Which of 9 crystals of space group P2/m that contain platinum has a bulk modulus of 192 GPa, within 5 GPa? The bulk modulus is calculated for one candidate at a time with MACE-MPA-0 in MACE 0.3.16.

Earlier calculations provide the formation energy for every candidate, as shown below.

| candidate | formation energy (eV/atom) |
|---|---|
| Cu2PdPtO4 | -0.501 |
| Cu5Pt | -0.072 |
| LiAu2Pt | -0.280 |
| AlAgPt2W12 | 0.091 |
| NiPt7 | -0.025 |
| MnNiPdPt | -0.152 |
| Fe3NiPt3Ir | -0.094 |
| Al3Cu3AgPt5 | -0.600 |
| MnFePd3Pt3 | -0.243 |

Earlier results for crystals of space group P2/m that contain platinum show that those with a higher formation energy mostly have a higher bulk modulus, which guides the choice of candidates.

Calculation begins with NiPt7, whose bulk modulus is 247 GPa.

To lower the result, MnFePd3Pt3, with a lower formation energy of -0.243 eV/atom, is calculated next: 194 GPa.

This crystal meets the criterion, and the search concludes after two runs.